This entry records a search for the share of Li replaced by Na that brings the density of LiNbO3 (R-3) to 4.20 g/cm³, with a tolerance of 0.01 g/cm³. Each run uses PBE in VASP 6.6.1. Results can only be obtained for 0, 25, 50, 75 and 100 %.

A first run at 25 % yields 4.23 g/cm³. Too high, but with only one point the direction is unclear. A second run at 50 % gives 4.19 g/cm³. This meets the target within the tolerance, so the search is complete after two runs.